**Single layers that contain chlorine: selection by ionisation energy**

Among 10 single layers that contain chlorine, a crystal is sought whose ionisation energy equals 5.520 eV, within 0.070 eV. Each candidate is calculated in turn with PBE in GPAW. The geometries come from an earlier relaxation with PBEsol. Values of the band gap, taken from earlier calculations, are shown for every candidate in the table.

| candidate | band gap (eV) |
|---|---|
| KBiCl4 | 2.70 |
| ZrHfP2ICl | 1.11 |
| ZrSnN2Cl2 | 1.42 |
| NaNbCl6 | 2.36 |
| InClO | 2.81 |
| MgZnCl4 | 4.94 |
| MnCdBr3Cl | 1.73 |
| CrBr2Cl | 1.67 |
| LiBiCl4 | 2.89 |
| NaBiCl4 | 2.85 |

Previous results show a trend within single layers that contain chlorine: a larger band gap mostly goes with a higher ionisation energy. The search uses this to choose.

For the first candidate, MgZnCl4, the ionisation energy comes out as 7.824 eV. This is too high, so a crystal with a smaller band gap comes next: MnCdBr3Cl, whose band gap is 1.73 eV. It gives 5.964 eV. Since the result exceeds the target, the next candidate is ZrHfP2ICl, with a smaller band gap of 1.11 eV. Its result is 5.559 eV. This crystal is therefore the one sought, and the search ends.